Screening crystals of space group Cm that contain oxygen by their band gap

Which of these 15 crystals of space group Cm that contain oxygen has a band gap of 0.66 eV, within 0.08 eV? The band gap is calculated for one candidate at a time with rVV10 in the unnamed code.

Earlier calculations give the formation energy for each candidate:

<table>
<tr><th>candidate</th><th>formation energy (eV/atom)</th></tr>
<tr><td>W3Te5O</td><td>−0.22</td></tr>
<tr><td>GeSn3O4</td><td>−1.28</td></tr>
<tr><td>Cu3GeO4</td><td>−0.71</td></tr>
<tr><td>Ge7SnO8</td><td>−1.30</td></tr>
<tr><td>Cd5Ge3O8</td><td>−1.03</td></tr>
<tr><td>NaCNO</td><td>−1.03</td></tr>
<tr><td>CdSnO2</td><td>−1.20</td></tr>
<tr><td>Mg3GeO4</td><td>−2.36</td></tr>
<tr><td>SnPbO2</td><td>−1.27</td></tr>
<tr><td>CuSnO2</td><td>−0.93</td></tr>
<tr><td>CrW2MoO12</td><td>−2.07</td></tr>
<tr><td>AlGa2InO6</td><td>−2.10</td></tr>
<tr><td>Cd3Sn5O8</td><td>−1.22</td></tr>
<tr><td>Zn5Ge3O8</td><td>−1.21</td></tr>
<tr><td>GeSnO2</td><td>−1.24</td></tr>
</table>

The choice is guided by earlier results for crystals of space group Cm that contain oxygen. There, crystals with a higher formation energy mostly had a smaller band gap.

The first candidate is NaCNO. Its band gap comes out at 4.25 eV. Since the result is too high, we turn to W3Te5O, which has a higher formation energy (−0.22 eV/atom). It gives 0.71 eV. This crystal meets the target, and we stop.